Which of these 12 sheets that contain tellurium has a minimum direct gap of 2.1 eV, within 0.1 eV? We calculate the minimum direct gap one candidate at a time, using HSE06+D3 in VASP. From earlier calculations, the mean nearest-neighbour distance of every candidate is known. It is listed below.

```
candidate                    form  mean nearest-neighbour distance (Å)
InSiTe3                  3 layers                                2.561
SiSbTe3              single layer                                2.583
In2TeSe                  2 layers                                2.739
As2Te2S    turned 180°, Te over S                                2.734
GeSbTe3                  2 layers                                2.648
SiBiTe3                  2 layers                                2.599
Bi2Te3                   2 layers                                3.083
SiTe2                    2 layers                                2.507
YSiTe3               single layer                                2.589
InGeTe3              single layer                                2.626
ScSiTe3              single layer                                2.553
Sn4TeS7                  2 layers                                2.590
```

Earlier results for sheets that contain tellurium show that a larger mean nearest-neighbour distance mostly goes with a smaller minimum direct gap. This guides the choice.

Run 1 is YSiTe3. The minimum direct gap comes out at 1.8 eV. The value falls short. A crystal with a smaller mean nearest-neighbour distance should help. ScSiTe3, at 2.553 Å, gives 1.8 eV. The result is below target. We move to a smaller mean nearest-neighbour distance and pick SiTe2 (2.507 Å). Result: 2.1 eV. This is the crystal that was looked for. The search ends after three runs.